The biaxial strain in the (100) plane at which Ru2I3Br3 (Amm2) attains a prescribed volume per atom

This search seeks the biaxial strain in the (100) plane for which the volume per atom of Ru2I3Br3 (Amm2) equals 28.72 Å³ within 0.06 Å³. All runs are PBE+D3(BJ) calculations in GPAW. Only the settings -0.8, 0, +0.8 and +1.6 % are available for calculation.

Run 1 is at +1.6 % and gives 29.52 Å³. The last result was too high. The relevant physical fact is that stretching a crystal usually gives it more volume. Accordingly, 0 % was chosen next. This run gave 28.70 Å³. This result matches the target of 28.72 Å³ within the tolerance. The search ends here, after two runs. Interpolating between the runs, the exact target of 28.72 Å³ lies at about +0.039 %.